# A search over strain along [001] under uniaxial stress for a target density of TeO2 (P4_12_12)

Using PBEsol in VASP, we look for the strain along [001] under uniaxial stress at which the density of TeO2 (P4_12_12) comes to 6.192 g/cm³, with a tolerance of 0.007 g/cm³. Only the settings -2, -1, 0, +1 and +2 % are open to us for calculations.

We start at 0 % and obtain 6.125 g/cm³. So far the result is too low. We know that stretching a crystal usually lowers its density. This points to -1 %, which yields 6.160 g/cm³. The last two runs suggest, by a straight line, that the target lies at about -1.9 %. We therefore run at -2 %, the closest available choice, and get 6.192 g/cm³. Since the value is within the tolerance, the search ends.